### Finding a target band gap among crystals of three elements

Here we search 10 crystals of three elements for a band gap of 2.6 eV, allowing 0.1 eV. The calculations use revPBE in GPAW 26.7.0 and treat one candidate at a time. The crystal structures were not relaxed with the same method. That step had already been done with PBE.

The following table shows the mean atomic mass for all candidates, taken as known.

| candidate | mean atomic mass (u) |
|---|---|
| Pt4Si3Ge (R3m) | 117.2 |
| WSiGe (I4mm) | 94.9 |
| Pb5Te2Se3 (C2/m) | 152.8 |
| MgTi2O5 (Cmc2_1) | 25.0 |
| MnWO4 (Cmmm) | 50.5 |
| GeSnC2 (R3m) | 53.8 |
| Sr4N2O (I4/mmm) | 56.4 |
| GaIn3O6 (R3) | 51.0 |
| SiGeO4 (P-42_1m) | 27.5 |
| Ga2In3P5 (Imm2) | 63.9 |

The choice is guided by what earlier results show for crystals of three elements. Within this group, a higher mean atomic mass mostly comes with a smaller band gap. The calculation for Sr4N2O comes first and gives 0.0 eV. That lies below the target, so we look for a lower mean atomic mass. The choice is MgTi2O5, whose mean atomic mass is 25.0 u, and the result is 2.8 eV. The last two results give a linear estimate. The target should lie at a mean atomic mass of about 27.2 u. Among those left, SiGeO4 is closest at 27.5 u. It yields 2.7 eV. This is close enough to the target, so we have found the crystal in question.